The task is to find which of 12 films that contain zinc has a surface energy of 0.943 J/m², within 0.040 J/m². We calculate the surface energy one candidate at a time with PBE+D3 in SIESTA 5.4.2. Earlier calculations give the mean nearest-neighbour distance of each candidate, as listed below.

```
candidate	crystal structure	film	mean nearest-neighbour distance (Å)
MgZnSe2(11-20)	R3m	6.2 Å	2.4798
MgZn3CdSe5(11-20)	R3m	6.1 Å	2.4832
ZnSe(110)	zinc blende	4.0 Å	2.4317
ZnTe(11-20)	wurtzite	8.7 Å	2.6340
ZnCdTeSe(11-20)	R3m	6.4 Å	2.5631
NaZnP(100)	P4/nmm	12.0 Å	2.5847
ZnO(10-10)	wurtzite	5.6 Å	1.9096
MgZnTe2(11-20)	P3m1	6.6 Å	2.6851
MgZnO2(010)	Cmmm	11.8 Å	1.9430
ZnHg2Te3(010)	Imm2	6.9 Å	2.7294
ZnSnO3(100)	C2/m	6.3 Å	1.9841
Mg2Zn3Te5(010)	R3m	8.7 Å	2.6873
```

Within films that contain zinc, a larger mean nearest-neighbour distance mostly means a lower surface energy, as earlier results show. This trend steers the selection. The search begins with ZnHg2Te3(010). Its surface energy comes out at 0.383 J/m². Below target. Next comes ZnCdTeSe(11-20), with a smaller mean nearest-neighbour distance (2.5631 Å), and the result is 0.482 J/m². To raise the value, we pick a crystal with a smaller mean nearest-neighbour distance, ZnSe(110) at 2.4317 Å. It gives 0.501 J/m². That is too low, so the next candidate has a smaller mean nearest-neighbour distance: ZnSnO3(100), at 1.9841 Å. It gives 0.939 J/m². That value meets the target, which identifies this crystal and ends the search.